The distance to the site's neighbours of Mg2PN3 (Cmc2_1) is to be brought to 1.776 Å, within 0.001 Å, by adjusting the share of P replaced by As. All runs use HSE06 in the unnamed code. Only the settings 0, 8.33, 12.5 and 25 % are accessible to the calculations.

A first calculation is made at 0 %, with the result 1.649 Å. An extreme setting was used for the first run, and the resulting value fell short of the target. The remaining settings all lie on one side of it. Of these, 8.33 % came next and gave 1.773 Å. Moving further in the same direction, the next run is made at 12.5 %, with the result 1.774 Å. On a linear estimate from the last two runs, about 20.8 % is required. The run at 25 %, closest to this, gives 1.776 Å. The target is thereby reached within the tolerance, which ends the search after a total of four runs.